In this example we want to find the share of As replaced by Sb at which the density of In4As3P (P-43m) comes to 5.339 g/cm³, within 0.006 g/cm³. We answer this with calculations using PET-OMat-S+D3(BJ) in UPET 0.3.1. Only 0, 33.3, 66.7 and 100 % are available as settings for the runs, and any answer must be chosen from among them.

Our first calculation, at 33.3 %, yields 5.384 g/cm³. That lies above the target, and one run alone cannot tell us the direction. A second run at 0 % gives 5.335 g/cm³. That result is close enough to the target, 5.339 g/cm³, and the search ends after two runs. Interpolating between the calculated points, we estimate that the value would be exactly 5.339 g/cm³ at roughly 2.7 %.